Calculations with LDA in VASP 6.6.1 are used to identify which of 11 crystals of space group R3 that contain oxygen reaches a band gap of 1.973 eV, within 0.200 eV, by taking the candidates one at a time.

Earlier calculations give the formation energy of each candidate, and these values are listed in the table below.

| candidate | formation energy (eV/atom) |
|---|---|
| Mg2ZrGeO6 | −3.001 |
| ZnCuGe2O6 | −1.710 |
| Li2NbOsO6 | −2.271 |
| LiNb2AgO6 | −2.428 |
| ScGa2InO6 | −2.559 |
| Mg2HfGeO6 | −3.046 |
| ScIn3O6 | −2.414 |
| Na2Li2Ta3NbO12 | −2.985 |
| YIn3O6 | −2.418 |
| Li2TaVO6 | −2.837 |
| Mg2TiGeO6 | −2.947 |

In earlier results for crystals of space group R3 that contain oxygen, a higher formation energy has mostly been accompanied by a smaller band gap. We use this trend to decide which of the candidates to examine.

1. The search begins with ScGa2InO6, which yields 3.000 eV.
2. Since the value lies above the target, we turn to a crystal with a higher formation energy, namely Li2NbOsO6 with −2.271 eV/atom, and obtain 0.000 eV.
3. The linear estimate based on the two most recent results is a formation energy of about −2.460 eV/atom. LiNb2AgO6 comes closest among the remaining crystals, at −2.428 eV/atom, and gives 1.823 eV.

This is within the tolerance around the target of 1.973 eV, so the crystal sought has been found.